Which of 11 crystals of space group I4/mmm that contain sulfur has a density of states near the Fermi level of 0.180 states/eV per atom, within 0.030 states/eV per atom? We calculate the density of states near the Fermi level for one candidate at a time, with PBEsol in VASP. For each candidate, earlier calculations provide the mean nearest-neighbour distance. The following table collects them.

| candidate | mean nearest-neighbour distance (Å) |
|---|---|
| Sr2PtS2O2 | 2.34 |
| YCu2PS2 | 2.44 |
| Sr2MnS4 | 2.48 |
| HgGe4S5 | 2.57 |
| CdFe4P4S | 2.17 |
| CdCu2S2 | 2.48 |
| Zr2HfS6 | 2.67 |
| Mn4CdP4S | 2.31 |
| CsS2 | 2.42 |
| Ba2Fe2S2OF2 | 2.40 |
| Sr2RuS2O2 | 2.34 |

We choose the next candidate with a rule from earlier results. For crystals of space group I4/mmm that contain sulfur, the density of states near the Fermi level is mostly lower when the mean nearest-neighbour distance is larger. The search begins with Sr2MnS4, which gives 0.429 states/eV per atom. The value is above the target. Next comes HgGe4S5, whose mean nearest-neighbour distance is larger at 2.57 Å. The result is 0.160 states/eV per atom. With this crystal the search is complete.